The target here is a volume per atom of 13.372 Å³ for NaInO2 (R-3m), accepted within 0.020 Å³. Runs at different values of the biaxial strain in the (0001) plane are calculated with revPBE+D3 in SIESTA until one meets it. Only the settings 0, +0.8, +1.6 and +2.4 % can be computed.

At 0 %, the first calculation gives 13.069 Å³.

The current result is too low. Since stretching a crystal usually gives it more volume, the next setting is chosen on the side that corrects this, which is +1.6 %. It gives 13.384 Å³.

This value matches 13.372 Å³ within the tolerance, which ends the search.